We sought the pressure at which FePdAs2Se2 (P2_1) had a density of 7.929 g/cm³, within 0.030 g/cm³, and answered the question with PBEsol in VASP. Only the settings 0, 2.5, 5, 7.5 and 10 GPa were open to calculation.

The first run, at 7.5 GPa, gave 8.201 g/cm³. The value obtained so far was too high. Since pressure raises the density, the next run used 2.5 GPa, which gave 7.947 g/cm³. This lay within the tolerance of the target, and the search ended there after two runs.